Step by step: choosing the biaxial strain in the (0001) plane for a wanted density in SiGe (wurtzite)

The task: find the biaxial strain in the (0001) plane at which SiGe (wurtzite) has a density of 3.843 g/cm³, give or take 0.010 g/cm³. Calculations with LDA, run in VASP, will answer it. For this question, the allowed settings are 0, +1, +2 and +3 %. A run at any other setting is not possible.

As a first run, we take 0 %. This gives 3.969 g/cm³. So far the value is too high. Since stretching a crystal usually lowers its density, the next setting should lie on the side this points to, so we try +1 %. It gives 3.903 g/cm³. A straight line through the last two runs reaches the target at about +1.9 %. The nearest available setting is +2 %, which gives 3.837 g/cm³. Since this lies within the tolerance, no further runs are needed.